I looked for the biaxial strain in the (001) plane that brings the in-plane stress of ZnIn2Te4 (I-4) to −0.550 GPa, within 0.050 GPa, using LDA in VASP. We can only run at -1, -0.5, +0.5 and +1 %, which means the closest match among those is the best we can report.

The first setting tried is −0.5 %, which gives −0.264 GPa.

As the value is too high and more stretching needs more tensile stress, the search shifts to −1 %. That run gave −0.547 GPa.

That sits within the tolerance of the target, so no further runs are needed. Total: two runs.